This section records a search among 14 films with (001) faces for one with an ionisation energy of 6.596 eV, within 0.100 eV. Each candidate was calculated in turn with PBEsol in VASP 6.6.1.

The following table shows, for every candidate, the mean nearest-neighbour distance known from earlier calculations.

```
candidate      crystal structure                    film  mean nearest-neighbour distance (Å)
MgGeO3(001)                 C2/c                   7.6 Å                                1.788
SnO2(001)               P4_2/mnm                   8.0 Å                                2.009
Sc2GaN3(001)              I4/mmm                   6.6 Å                                2.099
Mg4ZnO5(001)                Immm                   7.5 Å                                2.033
ZnP2(001)                      –  14 Å, P at the surface                                2.222
ScGaO3(001)                 Pnma                   5.0 Å                                1.929
ScN(001)               rock salt                   6.7 Å                                2.182
HfTiTeO3(001)                  –  7 Å, Te at the surface                                2.075
KSbS2(001)                  C2/c                  11.7 Å                                2.602
HfSnO4(001)               P2_1/c                  10.7 Å                                2.009
NaTaO3(001)                 Pnma                   8.2 Å                                1.999
RbHgSe(001)                    –  7 Å, Rb at the surface                                2.941
ZnSnO3(001)                 C2/m                  11.8 Å                                1.949
PbTe(001)              rock salt                   9.6 Å                                3.134
```

I relied on a trend seen in earlier results for films with (001) faces: where the mean nearest-neighbour distance is larger, the ionisation energy mostly falls. I started with HfTiTeO3(001), which gives 5.155 eV. Too low, so I looked for a smaller mean nearest-neighbour distance and took MgGeO3(001) (1.788 Å). The result is 6.604 eV. This is the crystal sought, with a value that matches 6.596 eV within the tolerance.